**How the pressure sets the lattice parameter c of WMoO6 (P4mm)**

This section asks which pressure gives WMoO6 (P4mm) a lattice parameter c of 3.950 Å, within 0.009 Å. Each run is a PBE calculation in GPAW 26.7.0. We can run calculations at 0, 3, 6 and 9 GPa, and at no other settings.

We start at 3 GPa, which gives 4.004 Å. So far the value is too high. Since pressure usually shortens the lattice parameters, the next run moves to the side that this points to, with 6 GPa, and gives 3.952 Å. Since this lies within the tolerance, no further runs are needed.